### Pressure needed to reach a target density for Si3Ge2SnC2 (Amm2)

Goal: find the pressure at which Si3Ge2SnC2 (Amm2) has a density of 4.755 g/cm³ within 0.010 g/cm³, using PET-OMAD-S calculations in UPET 0.3.1. Runs are possible only at 0, 1.5, 3 and 6 GPa.

At 0 GPa, the first run gives 4.721 g/cm³. Next is 3 GPa, chosen because pressure raises the density and the value so far is too low. It gives 4.851 g/cm³.

Between 0 GPa and 3 GPa the target is crossed. A run at 1.5 GPa, in between, gives 4.787 g/cm³. Between 0 GPa and 1.5 GPa lies the target, 4.755 g/cm³, but neither of these neighbouring settings comes within the tolerance. 1.5 GPa gives the closest result, 4.787 g/cm³. Interpolating linearly between the two results gives an estimate of about 0.8 GPa.

For reference, every run from the steps above is collected here, in order.

```
pressure (GPa),density (g/cm³)
0,4.721
3,4.851
1.5,4.787
```